Which biaxial strain in its plane gives CdH2O2 (single layer) the right electron affinity

The question here is at which biaxial strain in its plane the electron affinity of CdH2O2 (single layer) reaches 1.822 eV, within 0.009 eV. We'll answer it with r2SCAN calculations in VASP. The runs are limited to -2, -1, 0, +1 and +2 %, with nothing in between.

We start at 0 % and get 1.782 eV. We're under the target. To see which way things go, we try -1 %, and that gives 1.740 eV. From a straight line through the last two runs, the target should be around +1.0 %. We run at +1 %, the nearest available setting, and get 1.828 eV. So we're within the tolerance, and that ends the search.